The question here is at which share of Se replaced by S the density of GaIn3Se4 (Pm) reaches 5.11 g/cm³, within 0.04 g/cm³. Calculations with PBE+D3(BJ) in the unnamed code are used to answer it. Only the settings 0, 25, 50, 75 and 100 % can be used for the calculations.

We start at 100 %, which gives 4.52 g/cm³.

The starting setting sat at the edge of what is available, and the value it produced is too low. That leaves only settings on one side. Running 50 % next gives 4.99 g/cm³.

The direction was right, but the step was not large enough. A run further on, at 25 %, gives 5.20 g/cm³.

Since 25 % and 50 % are adjacent settings and their results enclose 5.11 g/cm³ without meeting the tolerance, no setting satisfies the search. The nearest result, 5.20 g/cm³, belongs to 25 %. Linear interpolation between the two results suggests about 36 % for 5.11 g/cm³.